Picking a crystal by its minimum direct gap from crystals that contain oxygen

Among 12 crystals that contain oxygen, which one has a minimum direct gap of 2.704 eV, within 0.200 eV? I find out with LDA calculations in ABINIT, one crystal at a time.

Below is the mean atomic mass of all candidates, known before the search.

```
candidate,mean atomic mass (u)
Sr2HfTiO6 (Amm2),49.76
CaSnO3 (cubic perovskite),41.36
Sr2TaAlO6 (Fm-3m),47.92
Si3SnO8 (Cmmm),27.58
MgSiO3 (R-3),20.08
HfPbSO2 (P4/mmm),89.95
BeO (rock salt),12.51
BaCO3 (R32),39.47
TiBr2O (P4/mmm),55.92
Si3GeO8 (Cmmm),23.74
CoAgO2 (P6_3/mmc),49.70
BaSrZrTiO6 (Pmm2),46.00
```

In earlier results for crystals that contain oxygen, the mean atomic mass and the minimum direct gap mostly move in opposite directions: a higher mean atomic mass usually means a smaller minimum direct gap. I let this guide the search. I begin the search with CaSnO3 and obtain 3.018 eV. I need a lower value, so I go to a crystal with a higher mean atomic mass. For BaSrZrTiO6, with 46.00 u, I get 2.550 eV. This is the crystal I was looking for, so the search ends after two runs.